At which shear strain ε_yz does the shortest interatomic distance of ZnS (wurtzite) come to 2.350 Å, within 0.001 Å? Calculations with PBE in the unnamed plane-wave code are used to answer this. Only the following settings can be computed: 0, +1.84, +3.5 and +3.54 %.

Starting at 0 %, the result is 2.357 Å. The first run used the setting at one end of the range. Its value was too high. Only settings on one side are left, so +3.5 % is next. It gives 2.346 Å.

Fitting a straight line to the last two results puts the target near +2.227 %. The run is made at +1.84 %, the nearest available setting, giving 2.350 Å. This meets the target within the tolerance. The search ends after three runs.